Searching among crystals that contain scandium for a prescribed density

Calculations with SevenNet-0 in SevenNet are performed on one candidate at a time to find which of 11 crystals that contain scandium has a density of 6.2 g/cm³, within 0.1 g/cm³.

Each candidate's mean atomic mass, already known, is given in the table below.

```
candidate   structure  mean atomic mass (u)
ScInN2         Pmn2_1                 46.95
ScAl2SbO6          R3                 31.67
YSc3In4O12         R3                 43.75
YSc2N3           C2/m                 36.81
ScAlIn2N4         R3m                 44.70
Y2Sc2InN5      I4/mmm                 45.26
ScAl2BN4           Pm                 20.72
Sc2Cd3SnO8         Cm                 48.13
ScIn3O6           R32                 48.54
ScAlN2           R-3m                 24.99
Y2ScAlO6        P-6m2                 34.57
```

For crystals that contain scandium, it is known from earlier results that the density is mostly higher where the mean atomic mass is higher. This relation served as a guide in the search.

The first crystal examined is ScInN2, and its density is 5.1 g/cm³. The value is too low, and ScIn3O6, having a higher mean atomic mass of 48.54 u, is therefore examined. It gives 6.2 g/cm³. The target of 6.2 g/cm³ is reached within the tolerance, and the search was completed after two runs with this crystal.